For ZnTe (zinc blende), we search for the pressure that gives an elastic constant C12 of 45.0 GPa, with a tolerance of 0.5 GPa. The calculations use PBEsol in VASP. Calculations are limited to this set: 0, 0.5, 1, 1.5 and 2 GPa.

Our starting point is 0 GPa, with a result of 40.3 GPa.
The first run, at the outermost setting, gave a value that is too low. With that, the search can only move in one direction. Next comes 1 GPa, with a result of 45.0 GPa.
This is within the tolerance of the target, so the search stops here.